The target is a minimum direct gap of 1.783 eV for MoS2 (P6_3/mmc), with a tolerance of 0.007 eV. The setting to be varied is the strain along [1-100] under uniaxial stress. All runs use PBE+D3(BJ) in VASP 6.6.1. Calculations are available only at the following settings: -1.6, -0.8, 0, +0.8 and +1.6 %.

We begin at 0 %. The result is 1.707 eV. The value is below the target. The direction to move is not yet known, so we try +1.6 %. The result is 1.641 eV. The last two runs define a straight line. It meets the target at roughly −1.84 %. The closest setting available is −1.6 %, with a result of 1.778 eV. The target of 1.783 eV is thus met. The search required three runs.

The table gives every run from the steps above. Rows follow the order of calculation.

| strain (%) | minimum direct gap (eV) |
|---|---|
| 0 | 1.707 |
| 1.6 | 1.641 |
| −1.6 | 1.778 |